**WSi2 (I4/mmm): search over pressure for a target c-axis product of resistivity and mean free path**

Task: find the pressure at which the c-axis product of resistivity and mean free path of WSi2 (I4/mmm) reached 39.7 ×10⁻¹⁶ Ω m², within 0.1 ×10⁻¹⁶ Ω m². Calculations were run with PBE in VASP 6.6.1. We could run the calculations at 0, 2, 4, 6 and 8 GPa, and at no other settings.

Started at 0 GPa. Result: 41.2 ×10⁻¹⁶ Ω m².

The result of the first run, made at an end of the range of settings, was too high. That left only the settings on one side. 4 GPa was tried next and gave 39.7 ×10⁻¹⁶ Ω m². The result lay within the tolerance, so the search stopped there.